The question was at which share of As replaced by Sb the band gap of Al5GaAs5P (Pm) reached 0.557 eV, within 0.009 eV. It was answered with PBE calculations in VASP 6.6.1. Runs were available for 0, 40, 60, 80 and 100 %, and only for these.

The first run, at 100 %, gave 0.442 eV. The first run used a setting at one end of the range and gave a value that was too low. The search therefore moved to the only side left and tried 80 %, which gave 0.461 eV. A further step in the same direction, to 40 %, gave 0.573 eV. Since the results at 40 % and 80 % bracketed the target, the next run was at 60 %, which lies between them. The result was 0.528 eV. The search ended without a setting within the tolerance. Settings 40 % and 60 %, which were neighbours, gave results on either side of 0.557 eV. 40 % came closest with 0.573 eV. Linear interpolation between them placed the target at about 47 %.